Finding a crystal with a chosen estimated Vickers hardness among crystals that contain gallium

Among 10 crystals that contain gallium, we look for an estimated Vickers hardness of 4.92 GPa. Anything within 0.60 GPa will do. The estimated Vickers hardness comes from PET-OMat-S calculations in UPET, done for one candidate after another. We already know the formation energy of every candidate from earlier calculations. Here they are.

| candidate | structure | formation energy (eV/atom) |
|---|---|---|
| Al5GaN6 | P31m | -1.31 |
| GaIn4SbAs4 | Imm2 | -0.22 |
| Al2GaIn2N5 | Imm2 | -0.61 |
| Al2GaP2N | Cm | -0.61 |
| AlGa2B3N6 | Cm | -0.65 |
| AlGaInSb3 | Imm2 | -0.12 |
| GaIn3As2N2 | Pm | 0.01 |
| GaIn2SbAs2 | Imm2 | -0.21 |
| Ga2InN3 | Imm2 | -0.30 |
| Ga3In3SbAsP4 | Pm | -0.23 |

Among crystals that contain gallium, a higher formation energy mostly goes with a lower estimated Vickers hardness. This guides our choice.

1. We start with GaIn2SbAs2. The result is 3.93 GPa.
2. With the result below the target, the search moved to Ga2InN3, whose formation energy is lower at -0.30 eV/atom, and obtained 12.82 GPa.
3. From a straight line through the last two results, we expect the target near a formation energy of -0.22 eV/atom. Among those left, GaIn4SbAs4 is nearest, with -0.22 eV/atom. There we get 3.90 GPa.
4. A linear estimate from the last two results points to a formation energy near -0.23 eV/atom. The closest remaining candidate is Ga3In3SbAsP4, with -0.23 eV/atom. Its result is 4.92 GPa.

This crystal meets the target, 4.92 GPa, and we stop after four runs.